Search among 10 crystals that contain oxygen for a band gap of 4.47 eV (tolerance 0.20 eV). Each candidate run separately, PBEsol in GPAW.

Mean nearest-neighbour distance for each candidate, from earlier calculations:

```json
[
  {"candidate": "RuBiO3", "structure": "R3m", "mean nearest-neighbour distance (Å)": 2.0444},
  {"candidate": "CdO", "structure": "zinc blende", "mean nearest-neighbour distance (Å)": 2.1859},
  {"candidate": "Y2ZrHfO7", "structure": "Cm", "mean nearest-neighbour distance (Å)": 2.0133},
  {"candidate": "LaTaGe2O8", "structure": "I-4m2", "mean nearest-neighbour distance (Å)": 1.8551},
  {"candidate": "GeCO4", "structure": "I-4", "mean nearest-neighbour distance (Å)": 1.4575},
  {"candidate": "LaMnO3", "structure": "cubic perovskite", "mean nearest-neighbour distance (Å)": 2.0845},
  {"candidate": "CaCd3O4", "structure": "Pm-3m", "mean nearest-neighbour distance (Å)": 2.3523},
  {"candidate": "YSc2InO6", "structure": "R32", "mean nearest-neighbour distance (Å)": 2.0665},
  {"candidate": "Na2TaNbO6", "structure": "P4mm", "mean nearest-neighbour distance (Å)": 2.0533},
  {"candidate": "Ru2BiAsO6", "structure": "R3", "mean nearest-neighbour distance (Å)": 2.0330}
]
```

Guide for the search: in earlier results for crystals that contain oxygen, band gap mostly falls as mean nearest-neighbour distance rises, a larger mean nearest-neighbour distance going with a smaller band gap.

First candidate: LaMnO3. Band gap: 0.00 eV.

Below target, so smaller mean nearest-neighbour distance next: GeCO4, mean nearest-neighbour distance 1.4575 Å, gives 4.42 eV.

This crystal fits. No further candidates checked.